## Screening crystals of space group P4/mmm that contain sulfur for a chosen density of states near the Fermi level

We search 9 crystals of space group P4/mmm that contain sulfur for one with a density of states near the Fermi level of 0.50 states/eV per atom, within 0.01 states/eV per atom. Each candidate is calculated separately with LDA in SIESTA 5.4.2. For each candidate, the volume per atom is known from earlier calculations:

\begin{tabular}{lr}
\hline
candidate & volume per atom (Å³) \\
\hline
MgZnS2 & 16.35 \\
MgZn3P2S & 17.97 \\
MgZn3Bi2S & 24.83 \\
CuPbS2 & 19.62 \\
AlCdS2F & 15.69 \\
MgZn3Sb2S & 22.95 \\
CdHgS2 & 19.63 \\
Hg4Te2SeS & 24.26 \\
Hg2TeS & 23.37 \\
\hline
\end{tabular}

For crystals of space group P4/mmm that contain sulfur, those with a larger volume per atom mostly have a higher density of states near the Fermi level. We use this to choose the next candidate. We calculate AlCdS2F first and get 0.19 states/eV per atom. The value is below the target. We move to a larger volume per atom and try Hg4Te2SeS (24.26 Å³), which gives 0.50 states/eV per atom. That is the crystal we were after. The search ends.